The question addressed here is at which pressure the band gap of KClO4 (F-43m) comes to 5.372 eV within 0.030 eV. Calculations with PBEsol in GPAW provide the answer. Runs can be carried out at 0, 1.5, 3 and 4.5 GPa, and at no other setting.

A first calculation at 0 GPa yields 5.294 eV. The value from the first run, made at the end of the available range, is too low. The search accordingly moves to the settings that remain on one side, beginning with 3 GPa, which gives 5.511 eV. A straight line through the last two runs reaches the target at about 1.1 GPa. The nearest available setting is 1.5 GPa, which gives 5.422 eV. The search concludes without success. The target of 5.372 eV lies between the values for the adjacent settings 0 GPa and 1.5 GPa, and both miss it by more than the tolerance. The closer value, 5.422 eV, belongs to 1.5 GPa. A linear estimate puts the required setting at about 0.9 GPa.

The table below collects the runs described above in chronological order.

```
pressure (GPa)	band gap (eV)
0	5.294
3	5.511
1.5	5.422
```